Goal: find the pressure at which the density of GeO (P4/nmm) reaches 5.791 g/cm³, within 0.007 g/cm³. Calculations with LDA in GPAW 26.7.0 are used to answer this. Of all possible settings, only 0, 0.5, 1 and 1.5 GPa can be used in a run.

A first run is made at 1 GPa and gives 5.748 g/cm³.

Result too low at this point. It is known that pressure raises the density. Following that, 1.5 GPa was tried and gave 5.794 g/cm³.

That is within tolerance, so the search stops here.